### Searching crystals that contain bismuth for a target band gap

There are 12 crystals that contain bismuth to choose from. We want a band gap of 1.65 eV, with a tolerance of 0.07 eV. VASP 6.6.1 computes one candidate at a time with PBEsol. The crystal structures were relaxed beforehand with PBE.

The mean atomic mass is known for all candidates. The table gives it.

| candidate | structure | mean atomic mass (u) |
|---|---|---|
| Cs4NbBiI12 | R-3m | 131 |
| In3BiO6 | R3 | 65 |
| Al6BiSb5 | P-4m2 | 82 |
| NaTi2BiO6 | C2/m | 42 |
| Cs4NbBiCl12 | R-3m | 70 |
| CdSnBiP | R3m | 118 |
| Mn2AlBi | Pmn2_1 | 86 |
| Tl5BiSb4 | I-4m2 | 172 |
| Hg2BiBr | R-3m | 173 |
| KSrZrBiO6 | F-43m | 52 |
| In2Ag3Bi2 | C2/m | 139 |
| GaBiO3 | C2/m | 65 |

We limit the rule to crystals that contain bismuth. For these, earlier results show that a higher mean atomic mass mostly means a smaller band gap. The next candidate is chosen accordingly.

The search begins with Cs4NbBiI12. It gives 0.38 eV. The value falls short of the target. We pick a lower mean atomic mass. In3BiO6 has 65 u and yields 1.69 eV. This matches the target of 1.65 eV. The crystal sought is found after two runs.